The aim here is to find the biaxial strain in the (010) plane at which ScInSi2O7 (C2) has a strain normal to the plane of 2.25 %, to within 0.20 %. The runs were done with SevenNet-l3i5 in SevenNet. Calculations are available only at the following settings: -2, -1, +1 and +2 %.

A first calculation at -1 % yields 1.05 %. The value so far is too low. Since a crystal that is stretched in a plane usually gets thinner across it, the next setting to try is -2 %, which gives 2.14 %. This is within the tolerance of the target, so the search stops here after two runs.